## Search among crystals that contain chromium for a chosen effective hole mass

PBE calculations in VASP 6.6.1 are used to find, among 11 crystals that contain chromium, one with an effective hole mass of 3.5 mₑ. A result within 0.2 mₑ counts as a match. Candidates are calculated one by one. The band gaps of the candidates come from earlier calculations. They are as follows.

| candidate | band gap (eV) |
|---|---|
| KCrSeS (R3m) | 1.044 |
| CrAgSeS (R3m) | 0.533 |
| CrSi2 (P6_422) | 0.352 |
| NaCrSe2 (C2/m) | 0.698 |
| Cr2BiPO6 (R3) | 0.416 |
| YCrO3 (Pnma) | 1.165 |
| CsCrS2 (R-3m) | 1.023 |
| CrCuAsCl (R3m) | 0.608 |
| Ca2CrWO8 (I-4m2) | 2.748 |
| Cr2BiAsO6 (R3) | 0.373 |
| LaYCr2O6 (R3) | 1.486 |

Among crystals that contain chromium, those with a larger band gap mostly have a larger effective hole mass. The search uses this as a guide.

The search starts with CrAgSeS. The result is 1.8 mₑ. Below the target. The search turns to KCrSeS, whose band gap is 1.044 eV, a larger value. Its result is 2.2 mₑ. Linear estimate from the last two results: band gap of about 2.705 eV. Nearest remaining candidate: Ca2CrWO8, at 2.748 eV. Result: 7.0 mₑ. A linear estimate from the last two results gives a band gap of about 1.506 eV. The closest remaining candidate is LaYCr2O6, at 1.486 eV. The result is 5.5 mₑ. Too high. YCrO3 is chosen next for its smaller band gap of 1.165 eV. The result is 2.4 mₑ. This search ends with no crystal found. It used five runs. The wanted band gap is expected between 1.165 eV and 1.486 eV, based on the results and the search rule. The candidates not yet computed all fall outside that range. The best result is 2.4 mₑ, obtained for YCrO3.